We search for the pressure at which the minimum direct gap of Li2Te (antifluorite) reaches 3.455 eV within 0.030 eV, computing each run with PW91 in FLEUR MaX-R8.1. The structures come from a prior relaxation with PBEsol. Runs are possible only at 0, 1.5, 3 and 4.5 GPa, and the search therefore stays within this set.

Starting at 0 GPa, we find 3.262 eV. With the first setting at the edge of the range and its value too low, the search has only one direction to go. It proceeds to 1.5 GPa, which gives 3.463 eV. This lies within the tolerance, and the search ends after two runs.